For ReO3 (ReO3 type), the lattice parameter a should reach 3.6893 Å, give or take 0.0030 Å. The setting varied is the pressure, and each run uses PBEsol in Quantum ESPRESSO 7.5. Runs are available only at the following settings: 0, 5, 10 and 15 GPa.

A first run at 5 GPa yields 3.7296 Å.

The value so far is too high. Since pressure usually shortens the lattice parameters, the next setting to try is 10 GPa, and it gives 3.7085 Å.

From a straight line through the two latest results, the target should be reached at roughly 14.5 GPa. At 15 GPa, the nearest setting available, the result is 3.6890 Å.

That is within the tolerance, so the search ends here.

Each run described above appears in the table below, in the order in which it was carried out.

```
pressure (GPa)   a (Å)
5               3.7296
10              3.7085
15              3.6890
```